Our goal is a crystal with a linear thermal expansion coefficient at 300 K of 12.38 ×10⁻⁶/K, within 0.20 ×10⁻⁶/K, chosen from 8 crystals of space group Pa-3. The calculations use PET-OMAD-S in UPET 0.3.1, and we run them for one candidate at a time.

Here are the candidates together with their shear moduli, taken from earlier calculations.

```
candidate,shear modulus (GPa)
PtBi2,27.4
PtSb2,51.3
OsS2,126.0
PtAs2,77.0
PtP2,98.8
OsTe2,81.7
CuSe2,23.1
OsSe2,98.5
```

Earlier calculations on crystals of space group Pa-3 show a trend that guides our choice: crystals of this kind with a higher shear modulus mostly have a smaller linear thermal expansion coefficient at 300 K.

We begin the search with OsSe2. The result is 7.86 ×10⁻⁶/K. Too low. So the next pick has a lower shear modulus. CuSe2, with 23.1 GPa, gives 12.47 ×10⁻⁶/K. That is within the tolerance, which means we have found the crystal we wanted.